Aim of this experiment: find, among 12 sheets that contain hafnium, one with an ionisation energy of 6.079 eV (tolerance 0.050 eV). Method: HSE06 in VASP, one candidate after the other. Before these calculations, all structures were relaxed with PBE.

For each candidate, the band gap is known from previous calculations, as listed here.

```
candidate    band gap (eV)
ZrHfSnSe6             0.77
Hf3TeS5               0.80
Hf3SeS5               1.85
ZrHfSeS3              1.66
Hf6TeSe10S            1.18
HfSe2                 1.33
ZrHfSe4               1.22
Hf2Se3S               1.39
HfSn3Se2S6            1.40
Hf2SnSeS5             1.61
HfBrN                 3.19
Zr3HfTe4Se4           0.22
```

The choice is guided by earlier results for sheets that contain hafnium. In those, crystals with a larger band gap mostly show a higher ionisation energy.

We start with HfBrN and obtain an ionisation energy of 6.894 eV. The value exceeds the target. A candidate with a smaller band gap is Hf3SeS5 (1.85 eV), and its result is 6.705 eV. Too high. The next candidate should have a smaller band gap, so we take Hf6TeSe10S, whose band gap is 1.18 eV. Result: 5.980 eV. From a linear estimate through the two most recent results, the target should lie at a band gap of about 1.27 eV. The next candidate is ZrHfSe4, with 1.22 eV, and it gives 6.124 eV. The search is complete: this is the crystal we were after, found after four runs.